**Exercise: a search through tin vacancies for a chosen defect formation energy**

Here we search for a defect formation energy of 2.99 eV, within 0.20 eV, among 10 tin vacancies. Candidates are calculated one at a time with PBEsol in VASP 6.6.1.

Earlier calculations give the outward shift of the neighbours of each candidate, listed in the table below.

| candidate | crystal structure | defect | mean outward shift of neighbours (Å) |
|---|---|---|---|
| Si3Sn | Pmn2_1 | Sn vacancy, cell of 31 atoms | −0.37 |
| MgAuSn | half-Heusler | Sn vacancy, cell of 23 atoms | 0.10 |
| SnAs | rock salt | Sn vacancy, cell of 31 atoms | 0.05 |
| PtSn | NiAs type | Sn vacancy, cell of 31 atoms | 0.05 |
| HfSn3O8 | Cmmm | Sn vacancy (site 2 of 2), cell of 23 atoms | 0.14 |
| TiFe2Sn | Heusler | Sn vacancy, cell of 31 atoms | −0.11 |
| Si3Ge2Sn2C3 | R3m | Sn vacancy (4-fold site), cell of 29 atoms | 0.16 |
| GeSn4Te4Se | R3m | Sn vacancy (site 3 of 4), cell of 29 atoms | −0.02 |
| Ca3SnO | Pm-3m | Sn vacancy, cell of 34 atoms | 0.05 |
| ZnSnN2 | R3m | Sn vacancy, cell of 27 atoms | 0.18 |

To choose the next candidate, we use a trend seen in earlier results for tin vacancies: those with a larger outward shift of the neighbours mostly have a higher defect formation energy. We start with the Sn vacancy in TiFe2Sn. Its defect formation energy is 4.96 eV. The result is above the target. We therefore pick a crystal with a smaller outward shift of the neighbours, the Sn vacancy in Si3Sn (−0.37 Å), and get 2.99 eV. We are within the tolerance now, so the search stops here with this crystal after two runs.